**Finding a crystal with a given bulk modulus among crystals of space group Imm2**

Question: which of 8 crystals of space group Imm2 has a bulk modulus of 241 GPa, within 6 GPa? The bulk modulus is calculated for one candidate at a time with PBEsol in VASP.

Earlier calculations give the following mean nearest-neighbour distance for the candidates.

\begin{tabular}{lr}
\hline
candidate & mean nearest-neighbour distance (Å) \\
\hline
In5SbAs2P2 & 2.62 \\
Zn2HgTe2Se & 2.59 \\
AlIn2AsN2 & 2.07 \\
Mg6SiGeSn & 2.77 \\
MgSiO3 & 1.81 \\
Mg3SeS2 & 2.46 \\
Ta2AlRhO8 & 1.93 \\
SrSc2TiO6 & 1.97 \\
\hline
\end{tabular}

Earlier results for crystals of space group Imm2 show that a larger mean nearest-neighbour distance mostly goes with a lower bulk modulus. This guides the choice of the next candidate.

Run 1: Mg6SiGeSn. Result 51 GPa.

A smaller mean nearest-neighbour distance should raise the result. Candidate Ta2AlRhO8 (1.93 Å) gives 238 GPa.

That matches the target within tolerance. The search ends with this crystal.